# Screening crystals that contain magnesium for a target formation energy

We search 10 crystals that contain magnesium for a crystal with a formation energy of -1.03 eV/atom, accepting deviations up to 0.10 eV/atom. Each candidate is calculated separately with MACE-MPA-0 in MACE 0.3.16. The table below gives, for each candidate, the volume per atom obtained in earlier calculations.

| candidate | structure | volume per atom (Å³) |
|---|---|---|
| Mg2Mn3AlSe8 | R-3m | 23.074 |
| Mg4ZrSnO8 | F-43m | 11.764 |
| MgCuPb2O4 | P4/mmm | 16.630 |
| MgAg6P4 | P-6m2 | 17.704 |
| Ba2Mg | I4/mcm | 50.416 |
| Mg4CdO5 | I4/m | 10.525 |
| Mg2ZnCdAgAu | P-6m2 | 18.894 |
| Na2MgSi2O6 | R-3 | 12.451 |
| Sr3CaMg8 | P3m1 | 30.660 |
| Mg6Te2SeS3 | Pmm2 | 27.486 |

Since earlier results for crystals that contain magnesium show a higher formation energy mostly accompanying a larger volume per atom, this relation serves as a guide in the search. The calculation for Mg2Mn3AlSe8, the first candidate, yields -0.73 eV/atom. This is too high, so the next candidate should have a smaller volume per atom. We choose Mg2ZnCdAgAu, whose volume per atom is 18.894 Å³, and obtain -0.23 eV/atom. The result for Mg2ZnCdAgAu moved away from the target, contrary to the rule of thumb, so the volume per atom is evidently not the only factor. The search continues nonetheless. Because the last result is too high, we move to Mg4CdO5, whose volume per atom of 10.525 Å³ is smaller. The calculation yields -2.44 eV/atom. By a straight line through the last two results, the target lies near a volume per atom of 15.864 Å³. MgCuPb2O4 comes closest among the rest (16.630 Å³) and gives -1.08 eV/atom. With this value inside the tolerance, the crystal sought has been found, and the search ends after four runs.